The question is which of 11 crystals of space group R3m has a minimum direct gap of 0.91 eV, within 0.05 eV. The minimum direct gap is calculated for one candidate at a time with PBE in GPAW. The structures used were not relaxed with the present method but had been relaxed earlier with LDA. For each candidate, the mean atomic mass is already available:

```
candidate  mean atomic mass (u)
K2TaNbO6                     45
MgPbS2                       74
MgHgS2                       72
Sn4SeS7                      65
GaIn3SbP3                    79
CaPt3PbO8                    74
AlGaSbAs                     73
InCuPI                       84
Y2Ni2SiTe                    75
GaBSbAs                      69
Sn4Se3S5                     73
```

Previous results on crystals of space group R3m were used as a guide. For these, a higher mean atomic mass has mostly been accompanied by a smaller minimum direct gap.

For GaIn3SbP3, taken as the first candidate, 0.21 eV is obtained.

The value is too low. A candidate with a lower mean atomic mass, GaBSbAs at 69 u, was calculated next and yields 0.99 eV.

The linear estimate based on the last two points gives a mean atomic mass of about 70 u. Among the candidates not yet calculated, MgHgS2 is closest at 72 u. It gives 0.93 eV.

The search therefore stops here, since this is the crystal that was sought.